### Adjusting share of Si replaced by Hf to reach a target lattice parameter b for Si2GeN4 (P2_1/m)

Using PBEsol in VASP, I search for the share of Si replaced by Hf that gives Si2GeN4 (P2_1/m) a lattice parameter b of 2.9679 Å, with a tolerance of 0.0200 Å. In this workflow I am limited to the settings 0, 25, 50, 75 and 100 %.

Starting at 100 %, I get 3.3485 Å.

Because the first run, at the end of the range, gave a value that was too high, I could only move in one direction. I chose 50 % and obtained 3.1195 Å.

From the last two runs, a linear estimate gives roughly 17 %. I use 25 %, as close as the settings allow, and get 3.0409 Å.

The straight line through the last two results crosses the target at about 2 %. At the nearest setting, 0 %, I get 2.9649 Å.

This result is close enough to the target of 2.9679 Å, and I end the search after four runs.